**Search among crystals that contain tellurium for a target minimum direct gap**

The question was which of 11 crystals that contain tellurium had a minimum direct gap of 0.602 eV, within 0.030 eV. It was answered by r2SCAN+D3(BJ) calculations in VASP, one candidate after another.

For each candidate, the formation energy from earlier calculations is given here.

| candidate | structure | formation energy (eV/atom) |
|---|---|---|
| Bi2TeSe2 | C2/m | -0.39 |
| GaTe | C2/m | -0.42 |
| InBi2SbTe6 | Pm | -0.26 |
| Sb2Te2Se | C2/m | -0.16 |
| BiSbTe2Se | C2 | -0.15 |
| Al2TeSe | R3m | -0.58 |
| Te6H2C7 | P-1 | 0.63 |
| Na4SrTe2F2 | P4/mmm | -1.82 |
| WTeSe | Pm | -0.34 |
| InSbTe2Se | R3m | -0.33 |
| LiSbTe2 | R-3m | -0.52 |

The choice of the next candidate was guided by earlier results for crystals that contain tellurium: in these, a higher formation energy was mostly found together with a smaller minimum direct gap.

First, WTeSe was calculated, giving 1.108 eV.

The result was above the target, and the next candidate was chosen with a higher formation energy. This was Te6H2C7 (0.63 eV/atom), which gave 0.581 eV.

The search ended here, since this crystal was the one being looked for.